I want to find which of 14 crystals of two elements has a density of 14.0 g/cm³, within 0.4 g/cm³. I calculate the density one candidate at a time with BLYP+D3 in VASP.

For each candidate the table gives the known mean atomic mass.

```json
[
  {"candidate": "In2Au", "structure": "antifluorite", "mean atomic mass (u)": 142.2},
  {"candidate": "YSb", "structure": "rock salt", "mean atomic mass (u)": 105.3},
  {"candidate": "TaSe2", "structure": "P6_3/mmc", "mean atomic mass (u)": 113.0},
  {"candidate": "BeTe", "structure": "zinc blende", "mean atomic mass (u)": 68.3},
  {"candidate": "WC", "structure": "WC type", "mean atomic mass (u)": 97.9},
  {"candidate": "FeI2", "structure": "CdI2 type", "mean atomic mass (u)": 103.2},
  {"candidate": "Cu2O", "structure": "Pn-3m", "mean atomic mass (u)": 47.7},
  {"candidate": "HfSi2", "structure": "Cmcm", "mean atomic mass (u)": 78.2},
  {"candidate": "HfO2", "structure": "rutile", "mean atomic mass (u)": 70.2},
  {"candidate": "LaTe", "structure": "rock salt", "mean atomic mass (u)": 133.3},
  {"candidate": "InAs", "structure": "zinc blende", "mean atomic mass (u)": 94.9},
  {"candidate": "TaSe2", "structure": "CdI2 type", "mean atomic mass (u)": 113.0},
  {"candidate": "Au2Pb", "structure": "cubic Laves", "mean atomic mass (u)": 200.4},
  {"candidate": "Al2O3", "structure": "R-3", "mean atomic mass (u)": 20.4}
]
```

Earlier results for crystals of two elements show that those with a higher mean atomic mass mostly have a higher density. I use this to guide the choice.

Starting with In2Au, I obtain a density of 9.3 g/cm³.

Too low, so I move to a higher mean atomic mass and pick Au2Pb (200.4 u). The result is 14.3 g/cm³.

I stopped here, since this crystal fits the target of 14.0 g/cm³.